**Tuning the volume per atom of BaZrN2 (P4/nmm) by strain along [001] under uniaxial stress**

We looked for the strain along [001] under uniaxial stress at which the volume per atom of BaZrN2 (P4/nmm) comes to 18.406 Å³, allowing a tolerance of 0.020 Å³. Each run used r2SCAN in VASP 6.6.1. Bear in mind that we can only look at -1.5, 0, +1.5 and +3 %, since those are the settings for which runs can be done here.

A first calculation at 0 % yields 18.268 Å³. The value so far is too low. Since stretching a crystal usually gives it more volume, the next setting to try is +1.5 %, which gives 18.399 Å³. The search is finished: the result lies within the tolerance, reached in two runs.